At which pressure does the change in volume per atom of YAlO3 (R32) come to -2.2 %, within 0.2 %? This question is addressed by PBE calculations performed with SIESTA 5.4.2. No settings other than 2, 4, 6 and 8 GPa were included in the calculations.

At 8 GPa, the first run returns -4.5 %. Because the first run, performed at the limiting setting, fell short of the target, the search is confined to one side, and 6 GPa is evaluated next, yielding -3.4 %. A linear estimate based on the last two runs places the target near 3.8 GPa. The closest setting available is 4 GPa, which yields -2.3 %. Agreement with -2.2 % is thus achieved within the tolerance, concluding the search after three runs.